**Setting the strain along [110] under uniaxial stress to reach a wanted mean nearest-neighbour distance for ZrHf2TiO8 (P-42m)**

In this exercise we ask at which strain along [110] under uniaxial stress the mean nearest-neighbour distance of ZrHf2TiO8 (P-42m) reaches 2.0035 Å, within 0.0007 Å. We answer it with MACE-MPA-0 calculations in MACE 0.3.16. The available settings are limited to -3, -2, -1 and 0 %.

At -2 %, the first calculation gives 2.0014 Å. So far the result is too low. Here it helps that stretching a crystal usually moves its atoms apart. Following that, we move to 0 %, which gives 2.0080 Å. The last two runs define a straight line that meets the target at around -1.4 %. At -1 %, the closest setting, we get 2.0049 Å. Neither -2 % nor -1 % gives a result within the tolerance, although the target of 2.0035 Å lies between them and they are neighbouring settings. The nearer one is -1 %, at 2.0049 Å. If we join the two results with a straight line, the target is reached at about -1.4 %.

The table below lists every run described above, in the order in which it was made.

| strain (%) | mean nearest-neighbour distance (Å) |
|---|---|
| -2 | 2.0014 |
| 0 | 2.0080 |
| -1 | 2.0049 |